The target is a transverse speed of sound of 2.790 km/s for BeTe (zinc blende), with a tolerance of 0.040 km/s. We vary the share of Te replaced by Se and calculate each setting with PBEsol in VASP 6.6.1. We can run the calculation at 0, 25, 50, 75 and 100 %, and at no other setting.

The first run, at 25 %, gives 2.945 km/s. This is too high, and one run does not tell us which way to go, so a second run is made at 75 %. It gives 3.288 km/s. The last two points, joined by a straight line, suggest about 2 %. We take the nearest available setting, 0 %, which gives 2.816 km/s. With this result inside the tolerance, the search is complete. It took three runs in total.